Which of 11 crystals that contain oxygen has a volume per atom of 9.0 Å³, within 0.4 Å³? We answer this by calculating the volume per atom with rev-vdW-DF2 in VASP 6.6.1, one candidate after the other. To guide the choice, here is the mean atomic mass of every candidate, known before the search.

| candidate | structure | mean atomic mass (u) |
|---|---|---|
| ZnO | wurtzite | 41 |
| Al2O3 | R-3 | 20 |
| SiO2 | P6_422 | 20 |
| Sb2O3 | Fd-3m | 58 |
| KNbO3 | cubic perovskite | 36 |
| RhO2 | fluorite | 45 |
| FeH2O2 | P-3m1 | 18 |
| SnO | P4/nmm | 67 |
| BiClO | P4/nmm | 87 |
| Ag2O | Pn-3m | 77 |
| FeO | rock salt | 36 |

Among crystals that contain oxygen, a higher mean atomic mass has mostly gone with a larger volume per atom in earlier results, and the search uses this to choose the next candidate.

The search begins with ZnO, whose volume per atom is 12.1 Å³. The result is above the target. We move to a crystal with a lower mean atomic mass, Al2O3 at 20 u, and obtain 9.1 Å³. Since this matches 9.0 Å³ within the tolerance, the search ends with this crystal.